Searching among crystals of three elements for a given density

Which of 11 crystals of three elements has a density of 5.0 g/cm³, to within 0.2 g/cm³? We calculate the density with MACE-MPA-0+D3(BJ) in MACE, one candidate at a time.

The following table gives the mean atomic mass of all candidates, known before the search begins.

| candidate | mean atomic mass (u) |
|---|---|
| Mo2SeS3 (P2_1/m) | 61 |
| Ga5AsP4 (Cm) | 55 |
| Bi3SbTe6 (Cm) | 151 |
| K2SnBr6 (Fm-3m) | 75 |
| HgSO4 (F-43m) | 49 |
| SiGeN2 (R3m) | 32 |
| Hf2TeSe3 (P2_1/m) | 120 |
| ScTaO4 (P2/c) | 48 |
| Zn5HgS6 (Pm) | 60 |
| In2SeS (P6_3mc) | 85 |
| Al4Se3S (P3m1) | 47 |

For crystals of three elements, earlier results suggest that mean atomic mass and density mostly rise together. A candidate with a higher mean atomic mass is therefore likely to have a higher density, and we choose accordingly.

We begin with HgSO4, for which the calculation gives 3.2 g/cm³. The result is below the target. We therefore try In2SeS, with a higher mean atomic mass of 85 u, and obtain 4.9 g/cm³. This value is within the tolerance, so this crystal is the one we wanted.